Here is how I searched 13 chromium-doped crystals for a substitution energy of −0.66 eV, within 0.05 eV. The runs used SevenNet-0 in SevenNet, one candidate at a time. From earlier calculations, the candidates have the following changes in volume per atom.

| candidate | crystal structure | defect | change in volume (%) |
|---|---|---|---|
| ZnS | wurtzite | Cr-doped, cell of 36 atoms | 0.4 |
| LaFeSi | P4/nmm | Cr-doped, cell of 24 atoms | 0.3 |
| Sc2MnSe4 | I4_1/amd | Cr-doped, cell of 28 atoms | 0.0 |
| Ta | bcc | Cr-doped, cell of 32 atoms | −1.0 |
| SnSeS | Imma | Cr-doped, cell of 24 atoms | −2.4 |
| Ni3S4 | Fd-3m | Cr-doped, cell of 28 atoms | 1.0 |
| NiSi2 | fluorite | Cr-doped, cell of 48 atoms | 0.3 |
| Cu2ZnSnS4 | I-4 | Cr-doped, cell of 32 atoms | −2.1 |
| FeCo2Ni | P4/mmm | Cr-doped, cell of 32 atoms | −0.1 |
| InMo3Se3 | P6_3/m | Cr-doped, cell of 28 atoms | −0.6 |
| ReW6 | C2/m | Cr-doped, cell of 28 atoms | −0.6 |
| BaAl9Fe2 | P6/mmm | Cr-doped, cell of 24 atoms | 1.5 |
| V6FeNi | Pm-3 | Cr-doped, cell of 32 atoms | 0.4 |

For chromium-doped crystals, earlier results show a clear trend. A larger change in volume per atom usually means a higher substitution energy. So I picked candidates with that in mind.

1. I started with Cr-doped NiSi2, which gave 0.67 eV.
2. That is too high, so I picked a crystal with a smaller change in volume per atom: Cr-doped SnSeS, at −2.4 %. It gave −0.68 eV.

The answer is Cr-doped SnSeS, with −0.68 eV. I needed two runs in total.